Choosing the pressure for a set elastic constant C12 in SnO2 (rutile)

The task is to find the pressure at which SnO2 (rutile) has an elastic constant C12 of 173.5 GPa, within 2.0 GPa. The calculations use PBEsol in Quantum ESPRESSO 7.5. Results can be obtained at 0, 1.5, 3 and 6 GPa only.

The search starts at 0 GPa. The result is 162.2 GPa.

The first run used a setting at one end of the range. Its value was too low. Only settings on one side remain. The next run uses 3 GPa. It gives 182.7 GPa.

A linear estimate from the last two runs puts the target at about 1.7 GPa. The closest setting on offer is 1.5 GPa. It gives 172.2 GPa.

The target is met at 1.5 GPa, with 172.2 GPa. That took three runs.